This workflow searches for the biaxial strain in the plane normal to [001] that brings the energy above the undeformed crystal of Si (Ia-3) to 11 meV/atom (tolerance 2 meV/atom). Each run is a PBEsol calculation in the unnamed plane-wave code. Runs are possible at +0.56, +0.99, +2.39 and +3.87 % and at no other setting.

The first run, at +0.99 %, gives 2 meV/atom. At this point the result is too low. It is known that the energy rises as the crystal is deformed further, so the search moves to +2.39 %, obtaining 12 meV/atom. The result is close enough to 11 meV/atom, and the search stops here after two runs.